Among 10 films with (010) faces, which one has a density of states near the Fermi level of 0.67 states/eV per atom to within 0.02 states/eV per atom? I find out by calculating candidates one by one with PBEsol, in Quantum ESPRESSO. From earlier calculations, the candidates have the mean nearest-neighbour distances shown here.

| candidate | crystal structure | film | mean nearest-neighbour distance (Å) |
|---|---|---|---|
| ZrTiNbN3(010) | Imm2 | 4.4 Å | 2.1403 |
| ScVSi2Ge2(010) | Amm2 | 7.3 Å | 2.5163 |
| TiPtSi2(010) | P2_1/m | 3.7 Å | 2.3830 |
| Zr2Ti2NbN5(010) | Immm | 6.6 Å | 2.1127 |
| NbVS4(010) | Cmmm | 12.4 Å | 2.3001 |
| Zr2GaSb(010) | Amm2 | 7.7 Å | 2.7776 |
| Cu3Pt(010) | C2/m | 4.1 Å | 2.4979 |
| La2HgSi2Pb(010) | Imm2 | 6.8 Å | 2.7734 |
| IrWO4(010) | Cmmm | 13.4 Å | 1.9563 |
| TaNb2N3(010) | Amm2 | 7.3 Å | 2.1301 |

Earlier results for films with (010) faces show that those with a larger mean nearest-neighbour distance mostly have a higher density of states near the Fermi level, and I use this to guide the choice.

1. For ScVSi2Ge2(010), the first candidate, the result is 0.79 states/eV per atom.
2. To bring the value down I take NbVS4(010), whose mean nearest-neighbour distance of 2.3001 Å is smaller. It yields 0.68 states/eV per atom.

This crystal meets the target of 0.67 states/eV per atom, so the search ends here.